At which strain along [001] under uniaxial stress does the volume per atom of Ag (bcc) come to 17.369 Å³, within 0.001 Å³? The search answers this with r2SCAN calculations in GPAW. Calculations are available only at 0, +1.2, +2.4 and +3.6 %.

At 0 %, the first run gives 17.455 Å³. A value that is too high came from the first run. That run used a setting at the end of the range. The remaining candidates all lie on one side. +1.2 % comes next. The result is 17.387 Å³. The direction is right, the step too short. The next setting is +3.6 %. It yields 17.369 Å³. This value is close enough to the target. The search is complete.

Below, each run appears as one row. The rows follow the order in which the runs were made.

```
strain (%)  volume per atom (Å³)
0                         17.455
1.2                       17.387
3.6                       17.369
```